**The elastic constant C44 of crystals of space group P4/mmm that contain carbon and a search for a set value**

Which of 12 crystals of space group P4/mmm that contain carbon has an elastic constant C44 of 132.99 GPa, within 3.00 GPa? The elastic constant C44 is calculated with PET-OMAD-S in UPET 0.3.1, one candidate at a time.

The formation energy of every candidate is already known from earlier calculations. The table lists these values.

| candidate | formation energy (eV/atom) |
|---|---|
| Hf2SiC | −0.4113 |
| Nb4CN3 | −1.0497 |
| TiTaC2 | −0.8866 |
| Nb2SiC | −0.0765 |
| HfTiC2 | −0.9049 |
| ZrTaC2 | −0.8514 |
| TiAlC2 | −0.1182 |
| Y6AlPbC2 | −0.5709 |
| Y6GaPbC2 | −0.6026 |
| TaNbC2 | −0.6614 |
| ZrSiCN | −0.4627 |
| HfTaC2 | −0.8893 |

Among crystals of space group P4/mmm that contain carbon, a higher formation energy mostly goes with a lower elastic constant C44, as earlier results show. The search uses this to pick candidates.

The calculation for ZrTaC2, the first candidate, gives 125.80 GPa. Below the target: the next choice is HfTiC2, with a lower formation energy of −0.9049 eV/atom, giving 131.41 GPa. Its value matches the target of 132.99 GPa within the tolerance, so this is the crystal we were looking for.